Target: a volume per atom of 124.80 Å³, within 0.90 Å³. Candidates: 8 crystals of space group I4_1/amd. Each is calculated in turn with PBE+D3(BJ), using the unnamed plane-wave code. Each candidate's mean atomic mass, known in advance, is given below.

| candidate | mean atomic mass (u) |
|---|---|
| As2Se | 76 |
| Cs | 133 |
| CaC4O4 | 17 |
| HfSiO4 | 45 |
| Ge | 73 |
| TiO2 | 27 |
| Sn | 119 |
| NaI | 75 |

Earlier results for crystals of space group I4_1/amd show that those with a higher mean atomic mass mostly have a larger volume per atom. This guides the choice.

The search starts with CaC4O4, which gives 13.67 Å³. The value falls short of the target, so the choice moves to a higher mean atomic mass. Cs (133 u) gives 125.17 Å³. The search is over: this is the crystal sought. Total: two runs.